The task: among 11 crystals that contain scandium, find one with a Debye temperature of 579 K, within 10 K. Each candidate is calculated in turn with PET-OMAD-S in UPET.

The volume per atom of every candidate is known from earlier calculations. Here they are.

\begin{tabular}{lrr}
\hline
candidate & structure & volume per atom (Å³) \\
\hline
NaScTeS & R3m & 23.504 \\
YSc2AlN4 & Pm & 13.362 \\
Sc4AlGa3N8 & Pm & 12.418 \\
ScAlGa4N6 & P3m1 & 11.682 \\
LuScBiSb & R3m & 26.903 \\
Sc4Cu3Ru & Im-3m & 16.316 \\
Sc2SeS & P4/mmm & 18.347 \\
CaScGeH & P-6m2 & 18.738 \\
Sc4Al3GaN8 & Pm & 9.961 \\
ScZn & CsCl type & 17.967 \\
Y9ScIn2N12 & C2/m & 13.716 \\
\hline
\end{tabular}

Among crystals that contain scandium, a larger volume per atom mostly goes with a lower Debye temperature. Earlier results show this. We use it to pick the next candidate. The first candidate is NaScTeS. Its Debye temperature comes out at 296 K. This falls short. A smaller volume per atom should help, so Y9ScIn2N12 is tried. Its volume per atom is 13.716 Å³, its result 566 K. Next comes a linear estimate: a volume per atom of about 13.245 Å³. That points to YSc2AlN4, whose volume per atom is 13.362 Å³. It gives 499 K. This goes against the rule of thumb. YSc2AlN4 moved the result away from the target. Other factors matter besides volume per atom. The search continues. Since the value is below the target, ScAlGa4N6 follows, with its smaller volume per atom of 11.682 Å³. It gives 575 K. This is within the tolerance. It is the crystal we were looking for.